Which biaxial strain in the (010) plane gives ZnCd3Se4 (Cm) the band gap we want

The question is at which biaxial strain in the (010) plane the band gap of ZnCd3Se4 (Cm) reaches 0.640 eV, within 0.002 eV. I answer it with PBEsol calculations in GPAW. The available runs cover -2, -1, 0, +1 and +2 %, with nothing in between.

My first run is at 0 %. It gives 0.587 eV.

The value lies below the target. To find the direction, I add a run at -2 %, which gives 0.639 eV.

This lies within the tolerance, so I stop the search.